At what strain along [100] under uniaxial stress does the density of Nb2Cr2CN (P4mm) reach 8.047 g/cm³, to within 0.008 g/cm³? This is answered with a series of PBEsol calculations in VASP 6.6.1. Only the settings -4.5, -3, -1.5 and 0 % are available for runs in this workflow.

At 0 %, the initial run yields 7.882 g/cm³. At this point the result is too low. It is known that stretching a crystal usually lowers its density, so the search moves to -1.5 %, obtaining 7.935 g/cm³. Drawing a straight line through the two most recent points suggests about -4.7 %. The closest setting that can be used is -4.5 %, yielding 8.048 g/cm³. This meets the target of 8.047 g/cm³ within the tolerance, which concludes the search.